Finding the biaxial strain in the (001) plane that gives Sc2GaInN4 (Pmm2) the wanted effective electron mass

Using VASP with PBE, I searched for the biaxial strain in the (001) plane at which the effective electron mass of Sc2GaInN4 (Pmm2) comes to 0.488 mₑ, within 0.008 mₑ. Calculations were possible at -0.5, 0, +0.5 and +1 %, and at no other settings.

Starting point 0 %, result 0.447 mₑ.

The value is below the target, but one run says nothing about the slope. A second run at -0.5 % gives 0.483 mₑ.

That meets the target of 0.488 mₑ within the tolerance. The search is finished.